For 9 crystals that contain phosphorus, the question is which one has a band gap of 1.50 eV within 0.04 eV. Runs use PBEsol+D3 with GPAW, one crystal at a time. Before these calculations, all structures had been relaxed with PBE. Candidates listed with their known mean atomic mass:

```
candidate,mean atomic mass (u)
Mg2CdAsP (P3m1),53.4
Mg3Cu3P4 (P-43m),38.7
Al2Ga2P3N (Cm),37.5
Mg2BeAsP (P3m1),32.7
Si2P2O (Cmc2_1),26.8
Mg2HgAsP (P3m1),71.0
Ag3Bi2PS6 (P-3m1),80.4
Al2Ga2P3N (C2),37.5
AlGa2As2P (Imm2),57.9
```

Within crystals that contain phosphorus, earlier data link a higher mean atomic mass with a smaller band gap in most cases. This guides the choice, and the rule is not applied beyond crystals that contain phosphorus.

First candidate: Ag3Bi2PS6, giving 0.00 eV.

Too low: the search moves to a lower mean atomic mass, choosing Si2P2O (26.8 u). The result is 1.49 eV.

This matches the target of 1.50 eV within the tolerance, so the crystal is the one looked for.